Using GPAW 26.7.0 with PBE, we search for the share of S replaced by N at which the lattice parameter a of ZnS (zinc blende) equals 5.33 Å within 0.01 Å. Calculations can only be run at the following settings: 0, 6.25, 12.5 and 25 %.

Starting at 25 %, we obtain 5.21 Å. At the extreme setting the value is too low. With no setting further out to try, the search has to continue on the opposite side, and 6.25 % is the next candidate. Its result is 5.39 Å. A straight line through the last two runs reaches the target at about 12.5 %. The nearest available setting is 12.5 %, which gives 5.33 Å. This is within the tolerance, so the search stops here.

The table below lists every run described above, in the order in which they were carried out.

| share replaced (%) | a (Å) |
|---|---|
| 25 | 5.21 |
| 6.25 | 5.39 |
| 12.5 | 5.33 |